### Which of the crystals of two elements comes closest to the wanted band gap

The search concerns 13 crystals of two elements. The aim is to find one with a band gap of 3.00 eV ± 0.10 eV, calculating the candidates one at a time with HSE06@PBE in GPAW. Relaxation of the structures was done separately, with rev-vdW-DF2, before the present calculations. The candidates and their known mean atomic masses are listed here.

<table>
<tr><th>candidate</th><th>mean atomic mass (u)</th></tr>
<tr><td>GeF2 (Pnma)</td><td>36.9</td></tr>
<tr><td>WSe2 (R3m)</td><td>113.9</td></tr>
<tr><td>GeO (Pbcm)</td><td>44.3</td></tr>
<tr><td>SiC (wurtzite)</td><td>20.0</td></tr>
<tr><td>MgO (P4/mmm)</td><td>20.2</td></tr>
<tr><td>MgS (rock salt)</td><td>28.2</td></tr>
<tr><td>Sb2O3 (Cmcm)</td><td>58.3</td></tr>
<tr><td>HgBr2 (P4_2/nmc)</td><td>120.1</td></tr>
<tr><td>MoO3 (Pnma)</td><td>36.0</td></tr>
<tr><td>HI (Cmc2_1)</td><td>64.0</td></tr>
<tr><td>Sb2O3 (P2_1/c)</td><td>58.3</td></tr>
<tr><td>PbTe (rock salt)</td><td>167.4</td></tr>
<tr><td>SnBr2 (Pnma)</td><td>92.8</td></tr>
</table>

Among crystals of two elements, a higher mean atomic mass has mostly gone with a smaller band gap in earlier results. The choice of candidates follows this. Starting with Sb2O3 (P2_1/c), the result is 3.12 eV. Since the value is too high, the search moves to a higher mean atomic mass. HI, with 64.0 u, gives 4.08 eV. HI does not follow the expected trend, since its result lies further from the target. The mean atomic mass is not the only influence. The search is continued. Since the value is too high, the search moves to a higher mean atomic mass. WSe2, with 113.9 u, gives 1.41 eV. The last two results, taken on a straight line, point to a mean atomic mass near 84.2 u. The next candidate is therefore SnBr2, at 92.8 u, which gives 3.06 eV. This crystal fulfils the condition. The search ends after four runs.